How the pressure must be set to reach the wanted lattice parameter a in MgCdS2 (P3m1)

Find the pressure that brings the lattice parameter a of MgCdS2 (P3m1) to 4.007 Å within 0.006 Å. Calculations use WC in SIESTA. Only 0, 2, 4 and 8 GPa may be used as settings for the runs.

A first calculation at 0 GPa yields 4.080 Å. The current result is too high. Given that pressure usually shortens the lattice parameters, 4 GPa is the sensible next choice, and it yields 4.008 Å. This is within the tolerance of the target, so the search ends here.